Search over strain along [110] under uniaxial stress for a target uniaxial stress in ScRu (CsCl type)

Using SevenNet-l3i5 in SevenNet 0.13.0, we searched for the strain along [110] under uniaxial stress that brings the uniaxial stress of ScRu (CsCl type) to 1.39 GPa, with a tolerance of 0.30 GPa. Our runs are restricted to -3, -1.5, +1.5 and +3 %, which means any answer must come from among these points.

We began at -3 % and obtained -3.03 GPa.

Since more stretching needs more tensile stress, and the value found so far was too low, the search shifted to -1.5 %, where the result was -1.52 GPa.

Following a straight line through the previous two results, we expected to meet the target at about +1.4 %. The closest available setting, +1.5 %, gave 1.44 GPa.

That is close enough to the target of 1.39 GPa, and no further runs were needed.